**The hunt for a set surface energy among films that contain magnesium**

Which of 9 films that contain magnesium has a surface energy of 0.359 J/m², within 0.040 J/m²? Calculations with PBE in the unnamed code, one candidate at a time, can find out.

As a starting point, here is the mean nearest-neighbour distance of each candidate from earlier calculations.

```
candidate	crystal structure	film	mean nearest-neighbour distance (Å)
MgSiO3(001)	C2/m	11.1 Å	1.70
MgZn3Cd2O6(100)	C2	5.1 Å	1.95
MgZn3O4(11-20)	R-3m	4.6 Å	2.03
MgCoO2(100)	Pmn2_1	9.8 Å	1.92
MgGeP2(010)	Pna2_1	16.3 Å	2.37
MgCdSe2(11-20)	R3m	10.8 Å	2.58
MgIn5(10-10)	P-62m	5.0 Å	3.14
MgCdTe2(11-20)	R3m	7.0 Å	2.78
MgCd2O3(11-20)	P3m1	7.0 Å	2.04
```

Previous results offer a hint for films that contain magnesium: where the mean nearest-neighbour distance is larger, the surface energy is mostly lower.

A calculation for MgZn3Cd2O6(100) opens the search and yields 0.812 J/m². Since the value is above the target, MgGeP2(010) follows, its mean nearest-neighbour distance of 2.37 Å being larger. It returns 0.587 J/m². By a linear estimate from the last two results, the target lies near a mean nearest-neighbour distance of 2.80 Å. The closest remaining candidate is MgCdTe2(11-20), at 2.78 Å, which yields 0.276 J/m². A linear estimate aims at a mean nearest-neighbour distance of about 2.67 Å, and MgCdSe2(11-20), at 2.58 Å, is the nearest candidate remaining. It gives 0.352 J/m². This crystal fits, and the search ends here.